Going through crystals that contain indium for one with the wanted effective electron mass

Which of these 16 crystals that contain indium has an effective electron mass of 0.08 mₑ, give or take 0.02 mₑ? We work through them one by one with mBJ runs in VASP. All geometries had been relaxed with r2SCAN before this step. From earlier calculations we already know the minimum direct gap for every candidate. Here they are:

```
candidate   structure  minimum direct gap (eV)
ScZnInO4          R3m                    3.349
AlInO3            R32                    4.690
AlGaInAs3        P3m1                    1.029
InAlSb2           R3m                    0.998
AlGa4In3N8         Pm                    1.866
Y2In3BN6           Cm                    1.735
AlIn3N4            Pm                    1.380
In2SbP          P-4m2                    0.432
In2O3            Ia-3                    3.057
Sr2TaInO6       Fm-3m                    5.590
Sc3InN4        P2_1/m                    1.841
InAsO4           Cmmm                    2.067
YScIn2N4         P2/m                    3.017
Y3In4N7          C2/m                    2.307
ScIn3O6            Cm                    3.871
Sc3AlIn3N7         Cm                    2.214
```

For crystals that contain indium, past results show minimum direct gap and effective electron mass mostly rising together: a larger minimum direct gap, a larger effective electron mass. That steers the search.

The first run is AlIn3N4, giving 0.17 mₑ. Since the value exceeds the target, the next candidate is AlGaInAs3, whose minimum direct gap is smaller at 1.029 eV. Its result is 0.10 mₑ. So this crystal is the one the search was after. Done after two runs.